**Dependence of the mean nearest-neighbour distance of GaInAs2 (P-4m2) on strain along [110] under uniaxial stress**

At which strain along [110] under uniaxial stress does the mean nearest-neighbour distance of GaInAs2 (P-4m2) come to 2.5292 Å, within 0.0007 Å? The question is addressed by calculations with AM05, carried out in VASP. Because the runs were restricted to -1.5, 0, +1.5 and +3 %, intermediate settings are not considered here.

A first calculation is made at +1.5 % and gives 2.5233 Å. Given that stretching a crystal usually moves its atoms apart, and that the present value is too low, the setting +3 % follows. Its result is 2.5290 Å. This lies within the tolerance, and the search ends.